Finding a target minimum direct gap among crystals of four elements

Which of these 9 crystals of four elements has a minimum direct gap of 3.9 eV, to within 0.1 eV? We find out by calculating candidates one after another with HSE06 in VASP 6.6.1. We did not relax the structures in this step. That had already been done with r2SCAN.

The mean atomic mass of each candidate is already known and is listed below.

| candidate | structure | mean atomic mass (u) |
|---|---|---|
| ZnCu2GeSe4 | I-42m | 73 |
| Ga2CuAsS2 | I-4m2 | 57 |
| HfPtSn2Se8 | C2/m | 104 |
| Sn2Pb3Se4S | R3m | 121 |
| Sr3HfGeO7 | I4mm | 52 |
| LuYV2O8 | I-4 | 41 |
| LaTiNO2 | I2_12_12_1 | 47 |
| Be2GeSnAs4 | I-4 | 64 |
| AlTlAsP | R3m | 84 |

Among crystals of four elements, those with a higher mean atomic mass mostly have a smaller minimum direct gap, judging by earlier results. That shapes which candidate we try.

First up is HfPtSn2Se8, with a minimum direct gap of 0.7 eV. The result is below target, so a lower mean atomic mass is called for. LaTiNO2 has 47 u and comes out at 2.3 eV. That is too low, so we move to a crystal with a lower mean atomic mass: LuYV2O8, at 41 u. It gives 4.3 eV. No hit this time. With a target of 3.9 eV and the rule we searched by, the mean atomic mass we need lies between 41 u and 47 u, and none of the untried candidates falls inside it. This is after three runs. The closest value on record is LuYV2O8's, 4.3 eV.